## A worked search: the electron affinity of films that contain fluorine

Which of 14 films that contain fluorine had an electron affinity of 1.4 eV, within 0.2 eV? To find out, we calculated the electron affinity of one candidate at a time, using PBEsol in VASP. For each candidate, the band gap was available from earlier calculations, and we gathered these values into the table below.

```
candidate       crystal structure                              film  band gap (eV)
LiSbBr2F2(100)             Pmn2_1                             3.9 Å           3.02
Li4NF(001)                 I4_1/a                             9.8 Å           1.00
CaPbF4(010)                P2_1/m                             3.8 Å           5.12
Si4F(111)                       –  13 Å, H-capped, F at the surface           0.69
BeF2(10-11)                P6_222                             6.6 Å           6.74
RbF(001)                rock salt                             8.4 Å           4.98
Sn2IF3(110)                  Cmcm                             8.1 Å           2.71
MnZnCl2F2(100)               Cmmm                            10.2 Å           0.77
PbF2(001)                P4_12_12                             8.0 Å           4.45
Cs2NiF6(110)                Fm-3m                            12.5 Å           1.41
CaF2(111)                fluorite                            12.5 Å           6.82
Mg3Br4F2(100)              I4/mmm                             7.7 Å           3.91
Na2HF(110)                 P4/mmm                             4.7 Å           3.89
BaZnF4(010)                Cmc2_1                            21.8 Å           4.57
```

Among films that contain fluorine, a larger band gap had mostly gone together with a smaller electron affinity in earlier results. This pattern helped us decide which candidate to try.

The first candidate was Si4F(111), and its electron affinity came out as 5.9 eV.

We were above the target. Following the rule of thumb, we tried BeF2(10-11), whose band gap of 6.74 eV is larger. The result was 2.6 eV.

Too high. We moved to a crystal with a larger band gap and chose CaF2(111), at 6.82 eV. Its result was 1.3 eV.

Since this matched the target of 1.4 eV closely enough, we had found the crystal we wanted.